Progress on screening crystals of space group Imma that contain sulfur by volume per atom

We have 11 crystals of space group Imma that contain sulfur and want one whose volume per atom is 26.0 Å³, give or take 0.5 Å³. The volume per atom is calculated with r2SCAN in VASP 6.6.1, one candidate at a time. Below is the mean atomic mass for every candidate, known before the search starts.

| candidate | mean atomic mass (u) |
|---|---|
| Al2CdS2O2 | 37.50 |
| ZrSnS4 | 56.36 |
| Sn3PbSeS3 | 92.31 |
| Be4SO3 | 14.51 |
| ZrHfSi2S2 | 65.00 |
| HfSnS4 | 70.91 |
| Mg3SiS | 26.61 |
| BaPdS2 | 76.97 |
| TiSnS4 | 49.14 |
| HfSnTe2S2 | 102.75 |
| PdSnS2 | 72.31 |

Earlier results for crystals of space group Imma that contain sulfur show that those with a higher mean atomic mass mostly have a larger volume per atom. We use this to guide the choice. The search opens with Al2CdS2O2. Its volume per atom is 14.3 Å³. Since we fell short, the next candidate is Sn3PbSeS3, whose mean atomic mass is higher at 92.31 u. It comes out at 25.8 Å³. With that, we have found the crystal we wanted, and no further candidates need checking.